Matching a required Fermi velocity within crystals of space group I4/mmm

The search covers 9 crystals of space group I4/mmm. Fermi velocity is calculated successively with optB88-vdW in CP2K until a value within 0.3 ×10⁵ m/s of 4.5 ×10⁵ m/s is found. The mean nearest-neighbour distance of each candidate is known from earlier calculations:

\begin{tabular}{lr}
\hline
candidate & mean nearest-neighbour distance (Å) \\
\hline
Pt2Si & 2.4977 \\
AuPt2 & 2.8184 \\
LuC2 & 1.6548 \\
YC2 & 1.6757 \\
TaAu2 & 2.8504 \\
Ni3Sn & 2.6267 \\
TaPd3 & 2.7780 \\
HfAu2 & 2.9133 \\
CaGe2 & 2.5721 \\
\hline
\end{tabular}

For crystals of space group I4/mmm, earlier results indicate that the Fermi velocity is mostly lower where the mean nearest-neighbour distance is larger. Candidates are selected accordingly.

The search starts with AuPt2, which gives 3.4 ×10⁵ m/s. This is too low, so a crystal with a smaller mean nearest-neighbour distance is next: Ni3Sn, with 2.6267 Å. It gives 3.8 ×10⁵ m/s. Below target. A candidate with a smaller mean nearest-neighbour distance is taken: Pt2Si, mean nearest-neighbour distance = 2.4977 Å, giving 10.4 ×10⁵ m/s. Fitting a straight line to the last two points gives a mean nearest-neighbour distance of about 2.6130 Å. CaGe2, at 2.5721 Å, is the nearest match left. It yields 5.4 ×10⁵ m/s. Status: no match. Expected mean nearest-neighbour distance range, from the results so far and the search rule: 2.5721 Å to 2.6267 Å. Untried candidates in that range: none. Closest result: Ni3Sn, with 3.8 ×10⁵ m/s.